Selecting by change in volume per atom among antimony-doped crystals

I sought, among 11 antimony-doped crystals, a crystal with a change in volume per atom of 7.25 % within 0.20 %. The change in volume per atom was computed with PBE in the unnamed code, one candidate at a time. I begin with the distance to the site's neighbours of the candidates, known from earlier calculations and given in the table below.

| candidate | crystal structure | defect | mean distance to neighbours (Å) |
|---|---|---|---|
| SnPb3TeSe3 | Cm | Sb-doped, cell of 32 atoms | 3.1305 |
| CuPdSi2Ge2 | R3m | Sb-doped, cell of 24 atoms | 2.8912 |
| Pt8Si5Ge3 | Pm | Sb-doped, cell of 32 atoms | 2.8210 |
| ZnSiAs2 | R3m | Sb-doped, cell of 28 atoms | 2.7102 |
| Zn3Cd8HgSe10S2 | P1 | Sb-doped, cell of 24 atoms | 2.7006 |
| MgZnCd4Te6 | Cm | Sb-doped, cell of 36 atoms | 3.0950 |
| SiGe | P1 | Sb-doped, cell of 48 atoms | 2.6091 |
| CdHg4TeSe4 | Imm2 | Sb-doped, cell of 30 atoms | 2.8139 |
| PtTeSe | P3m1 | Sb-doped, cell of 27 atoms | 2.8886 |
| CdSnTe3 | R3m | Sb-doped, cell of 35 atoms | 3.1223 |
| ScN | P6_3/mmc | Sb-doped, cell of 32 atoms | 2.5421 |

Earlier results for antimony-doped crystals show that those with a larger distance to the site's neighbours mostly have a smaller change in volume per atom. I use this to guide the choice of the next candidate.

The search starts with Sb-doped ZnSiAs2. Its change in volume per atom is 3.92 %. This is too low, so I turned to a crystal with a smaller distance to the site's neighbours: Sb-doped ScN, whose distance to the site's neighbours is 2.5421 Å. It gives 7.11 %. That matches the target of 7.25 %, and the search among the crystals is complete.